We want to know at which biaxial strain in the (001) plane the strain normal to the plane of GaBAs2 (P-4m2) reaches 0.57 %, within 0.10 %. We answer this with MS2 calculations in VASP. Runs are available at -2, -1, +1 and +2 % and at no other settings.

The first run, at +2 %, gives -1.30 %.

The value obtained so far is too low. Since a crystal that is stretched in a plane usually gets thinner across it, the next run uses -1 %, which gives 0.50 %.

That is within the tolerance, and the search stops here, after two runs in total.